### Choice of a crystal with a prescribed minimum direct gap from crystals that contain gallium

Among 11 crystals that contain gallium, one with a minimum direct gap of 2.47 eV, within 0.07 eV, was sought by calculating candidates in sequence with VASP and HSE06. Before these calculations, I relaxed the crystal structures with r2SCAN.

The search draws on the known mean atomic mass of each candidate, given in this table.

| candidate | structure | mean atomic mass (u) |
|---|---|---|
| Ga4In2Sb3As3 | P3m1 | 91.5 |
| GaInBP3 | Imm2 | 48.0 |
| Al2Ga3N5 | I-4m2 | 33.3 |
| AlGa2InAs4 | Amm2 | 72.6 |
| Al2GaP2N | Imm2 | 33.3 |
| GaAlP2 | P3m1 | 39.7 |
| Ga3AlN4 | C2/m | 36.5 |
| Sc3Al3Ga2P8 | Cmm2 | 37.7 |
| GaInAsP | Pmc2_1 | 72.6 |
| Ga6SbAs2P3 | Cm | 65.2 |
| Al2GaAsP2 | I-4m2 | 43.4 |

Among crystals that contain gallium, a higher mean atomic mass has mostly gone with a smaller minimum direct gap in earlier results. This guided the choice of candidates. A first calculation for GaInAsP gave 1.36 eV. The value was too low. GaInBP3 has a lower mean atomic mass (48.0 u) and gave 1.20 eV. With GaInBP3, the value moved away from the target instead of toward it, so the mean atomic mass cannot be the only factor. To bring the value up, I chose Al2Ga3N5, whose mean atomic mass is lower at 33.3 u. Its result was 3.90 eV. From the last two results, a linear estimate pointed to a mean atomic mass of about 41.1 u. Among the remaining candidates, GaAlP2 was closest, with 39.7 u, and its result was 2.49 eV. Its value matches the target of 2.47 eV within the tolerance, so this is the crystal I was looking for.